Sought is the one among 10 films that contain lithium whose ionisation energy equals 6.194 eV within 0.070 eV. Each candidate is calculated in turn with r2SCAN using GPAW. Geometries come from an earlier relaxation with PBE. Known values of band gap, from earlier calculations, are collected in the table below for all candidates.

| candidate | crystal structure | film | band gap (eV) |
|---|---|---|---|
| Li3P(11-20) | P6_3/mmc | 4.2 Å | 1.08 |
| Li2Zn2AsP(11-20) | R3m | 6.2 Å | 1.02 |
| LiBC5(010) | Amm2 | 11.5 Å | 0.33 |
| LiAgSi4N6(110) | – | 9 Å, Ag at the surface | 2.27 |
| LiAlO2(11-20) | R-3m | 8.5 Å | 4.20 |
| LiSi2N3(110) | – | 9 Å, Li at the surface | 4.17 |
| LiGaS2(11-20) | R3m | 9.0 Å | 2.24 |
| LiGaAsI(11-20) | R3m | 8.3 Å | 1.65 |
| Li2ZrO3(010) | C2/c | 13.6 Å | 3.37 |
| LiBeAs(100) | – | 9 Å, Li at the surface | 1.43 |

Since earlier results for films that contain lithium show a higher ionisation energy mostly where the band gap is larger, the candidates are chosen with this in mind.

First comes LiBC5(010), whose ionisation energy comes out as 5.334 eV.

Too low. Moving to a larger band gap, the next choice is LiGaAsI(11-20) (1.65 eV), which yields 5.297 eV.

For LiGaAsI(11-20), the value moved the wrong way despite the band gap, which shows that the band gap does not decide everything. The search continues from here. The next candidate, Li2ZrO3(010), has a larger band gap (3.37 eV), as the last result was too low. It gives 5.612 eV.

With the value below the target, LiAlO2(11-20) is tried next for its larger band gap of 4.20 eV. The result is 6.147 eV.

Since the result falls within the tolerance of the target, this crystal is the answer and the search ends.